Given 16 crystals of space group P312, we look for one whose density equals 3.857 g/cm³ within 0.200 g/cm³, calculating candidates one by one with MACE-MPA-0 in MACE. The candidates and their known mean atomic masses:

| candidate | mean atomic mass (u) |
|---|---|
| Ag2SnBiAsS6 | 74 |
| InAg5BiO6 | 74 |
| CaZrMoO6 | 36 |
| NbGeAsO6 | 37 |
| MnAsPO6 | 29 |
| SrPtTeO6 | 56 |
| Al7Ir3WMo | 87 |
| ScTiSO6 | 25 |
| TaPbAsO6 | 62 |
| InAg5SbO6 | 67 |
| LaTiSO6 | 35 |
| NbAl10W | 46 |
| BaNbAsO6 | 45 |
| Al7Pt3WMo | 88 |
| SrNbAsO6 | 39 |
| Zr6CO | 72 |

In earlier results for crystals of space group P312, crystals with a higher mean atomic mass mostly have a higher density. This rule, which applies to crystals of space group P312, directs the search.

Start with SrNbAsO6. The result is 4.607 g/cm³. The result exceeds the target. We therefore choose MnAsPO6, whose mean atomic mass is lower (29 u), and obtain 4.564 g/cm³. This result is too high. A crystal with a lower mean atomic mass is tried next. That is ScTiSO6, with a mean atomic mass of 25 u. It gives 3.974 g/cm³. This is the required crystal. The search took three runs.